The task is to find a crystal with an effective hole mass of 0.632 mₑ among 9 single layers. A result within 0.100 mₑ counts. We run PBEsol in the unnamed code, one candidate at a time. We already know the band gap of every candidate from earlier calculations. Here they are.

| candidate | band gap (eV) |
|---|---|
| Sn2AsPCl2 | 1.524 |
| CaHBr | 4.059 |
| CrOF | 0.916 |
| Pb2SeSO6 | 3.580 |
| ScBiSb2S6 | 0.919 |
| ZrSeS | 0.414 |
| Pb3ICl5 | 2.833 |
| ScBiSb2Se6 | 0.777 |
| ZrS3 | 0.997 |

For single layers, past results show a trend. When the band gap is larger, the effective hole mass is mostly larger as well. We let this guide the search. We start with ZrSeS. The result is 0.169 mₑ. Since the value is too low, a crystal with a larger band gap is chosen next. This is CrOF, with 0.916 eV, and it gives 0.647 mₑ. This crystal meets the target, 0.632 mₑ, and we stop after two runs.